## A target minimum direct gap among crystals of space group R3m

One candidate at a time, the minimum direct gap of 12 crystals of space group R3m is calculated with PBEsol in Quantum ESPRESSO 7.5 until one comes to 0.85 eV within 0.10 eV.

Listed below is the mean atomic mass of each candidate, known beforehand.

\begin{tabular}{lr}
\hline
candidate & mean atomic mass (u) \\
\hline
Mg3Al2O6 & 20.3 \\
Ge4SnTe5 & 104.7 \\
Zn3Be2SeS4 & 42.1 \\
Cd2SnPb2S5 & 91.8 \\
Zn5Cd2Te7 & 103.2 \\
CaTi2PbO6 & 43.9 \\
B5SbAs2P2 & 38.8 \\
Al2Ga5As6P & 63.1 \\
Zn3SeS2 & 56.5 \\
ScInCd3O6 & 53.9 \\
Be4CdS5 & 30.9 \\
MgTiO3 & 24.0 \\
\hline
\end{tabular}

Among crystals of space group R3m, a higher mean atomic mass has mostly gone with a smaller minimum direct gap in earlier results. The choice follows this.

Candidate one is B5SbAs2P2: 1.72 eV.

That is too high. The next candidate has a higher mean atomic mass: Al2Ga5As6P (63.1 u), which gives 0.78 eV.

That matches the target of 0.85 eV within the tolerance, so this is the crystal looked for, found after two runs.